This page records a search among 12 crystals that contain tin for a maximum zone-centre phonon frequency without LO shift of 171.94 cm⁻¹ (tolerance 40.00 cm⁻¹). Calculations were done one by one with SevenNet-l3i5 in SevenNet. I had the mean atomic mass for every candidate beforehand. Here it is:

| candidate | structure | mean atomic mass (u) |
|---|---|---|
| CsSnF3 | cubic perovskite | 61.72 |
| Cu6PdSn | P4/mmm | 75.80 |
| Sr2HfSnO6 | I4/m | 56.84 |
| BaHf2SnO6 | Pmm2 | 70.90 |
| Al2SnPbO6 | R32 | 47.59 |
| Ni2AuSn | Ama2 | 108.27 |
| Li2SnTeO6 | R3 | 35.62 |
| Si3SnO8 | P3m1 | 27.58 |
| Sn2Pb2N3F3 | Pmmm | 75.08 |
| SiGeSn2O8 | P3 | 38.84 |
| Cu3Ag3Sn2 | R3m | 93.96 |
| InAuSnO4 | Pmc2_1 | 70.64 |

In earlier results for crystals that contain tin, the maximum zone-centre phonon frequency without LO shift is mostly lower when the mean atomic mass is higher. This trend guides the choice. For Si3SnO8, the first one I calculated, the maximum zone-centre phonon frequency without LO shift is 1184.66 cm⁻¹. Above the target, so I went to a higher mean atomic mass. Ni2AuSn (108.27 u) gives 193.80 cm⁻¹. This crystal is the match, and the search is finished after two runs.